This search goes through 12 crystals of space group P1 for a band gap of 3.8 eV, within 0.2 eV. r2SCAN calculations in VASP treat one candidate at a time. Each candidate's mean nearest-neighbour distance is already known from earlier calculations, as listed below.

| candidate | mean nearest-neighbour distance (Å) |
|---|---|
| GeO2 | 1.742 |
| MgZn3Cd4O8 | 2.027 |
| Ta3VO10 | 1.842 |
| Si11GeN16 | 1.730 |
| Si5C7 | 1.733 |
| Al5Ga3P4N4 | 2.032 |
| SiGeSnO6 | 1.698 |
| Zn3Cd2HgS6 | 2.386 |
| ScInSiGeO7 | 1.753 |
| Si2Sn2Se7S | 2.290 |
| CuInS2 | 2.339 |
| In2CdSnAs3P | 2.585 |

Among crystals of space group P1, a larger mean nearest-neighbour distance has mostly gone with a smaller band gap in earlier results. The choice follows this trend.

Si5C7 comes first. Its band gap is 1.2 eV. Too low. Next comes SiGeSnO6, with a smaller mean nearest-neighbour distance of 1.698 Å. Result: 3.7 eV. That matches 3.8 eV within the tolerance. The search stops after two runs.